This problem asks for the pressure that brings the mean nearest-neighbour distance of TaNbCN (P3m1) to 2.198 Å, within 0.001 Å. Each run is a PET-MAD-S 1.6 calculation in UPET. Runs are possible at 0, 2.5, 5 and 7.5 GPa, and at no intermediate or other setting.

A first run is made at 2.5 GPa. It gives 2.204 Å.

It is known that pressure usually brings the atoms closer together. As the value so far is too high, the next setting lies on the side this indicates, and the run at 5 GPa gives 2.198 Å. This result is acceptable within the tolerance, which ends the search.